We look for the strain along [0001] under uniaxial stress that gives MgZn2CdS4 (P3m1) a band gap of 3.541 eV, within 0.010 eV, using PBE0@PBE calculations in GPAW. Before these calculations, the structures had been relaxed with another method, PBEsol. You may choose from -3, -1.5, 0, +1.5 and +3 %, and no other settings are possible.

The first run, at 0 %, gives 3.483 eV.

Next, to find out which way to move from a value that is too low, we run at +3 %: 3.327 eV.

From a linear estimate based on the last two runs, the target lies near −1.1 %. The closest setting we can use is −1.5 %, giving 3.535 eV.

The target of 3.541 eV is now met within the tolerance, and the search is complete.